Candidates: 11 crystals that contain germanium. Target minimum direct gap: 0.70 eV, within 0.06 eV. Method: LDA (VWN) in FLEUR, one candidate at a time. All crystal structures come from an earlier relaxation with r2SCAN+rVV10.

The mean atomic mass of all candidates is already at hand:

<table>
<tr><th>candidate</th><th>structure</th><th>mean atomic mass (u)</th></tr>
<tr><td>GeO</td><td>P4/nmm</td><td>44.31</td></tr>
<tr><td>GeBi2Se4</td><td>R3m</td><td>115.21</td></tr>
<tr><td>Ge3SnTeSe3</td><td>Pm</td><td>87.64</td></tr>
<tr><td>CdGeO2</td><td>P4mm</td><td>54.26</td></tr>
<tr><td>GeBiSb3Te7</td><td>P3m1</td><td>128.34</td></tr>
<tr><td>GeSnSeS</td><td>P2_1/m</td><td>75.59</td></tr>
<tr><td>GeBi2Te4</td><td>R-3m</td><td>143.00</td></tr>
<tr><td>Ge2P2Te5</td><td>P-3m1</td><td>93.91</td></tr>
<tr><td>Ge4Te3Se</td><td>Pm</td><td>94.04</td></tr>
<tr><td>CdGeO2</td><td>P4/nmm</td><td>54.26</td></tr>
<tr><td>Ge2Sb2Te5</td><td>P-3m1</td><td>114.09</td></tr>
</table>

The choice is guided by earlier results for crystals that contain germanium. There, a higher mean atomic mass usually means a smaller minimum direct gap.

GeO is calculated first. It gives 1.72 eV. That is too high. The next candidate has a higher mean atomic mass: Ge2Sb2Te5, at 114.09 u. It gives 0.41 eV. Fitting a straight line to the last two points gives a mean atomic mass of about 98.64 u. Ge4Te3Se, at 94.04 u, is the nearest match left. It yields 0.43 eV. This undershoots. The search turns to Ge3SnTeSe3, whose mean atomic mass is lower at 87.64 u. The result is 0.59 eV. Linear estimate for the mean atomic mass: about 83.24 u. Nearest remaining candidate: GeSnSeS, at 75.59 u. Result: 0.89 eV. The search is complete, with five runs made in total. It did not find the wanted crystal. Its mean atomic mass should be between 75.59 u and 87.64 u, judging by the results and the search rule. The untried candidates all lie outside that range. Ge3SnTeSe3's result of 0.59 eV was the closest.